Finding the biaxial strain in the (001) plane at which CoNi2Si6 (Immm) reaches a chosen volume per atom

To see at which biaxial strain in the (001) plane CoNi2Si6 (Immm) attains a volume per atom of 13.13 Å³, within 0.01 Å³, we run a sequence of calculations with CHGNet 0.3.0 in the chgnet package. We should keep in mind that runs can only be made at the following settings: 0, +0.75, +1.5 and +2.25 %.

The first calculation is done at +1.5 %. It gives 13.21 Å³.

The value so far is too high. Since stretching a crystal usually gives it more volume, the next setting should lie on the side this indicates, and so we take 0 %, which gives 13.13 Å³. This is within the tolerance, and the search is complete after two runs.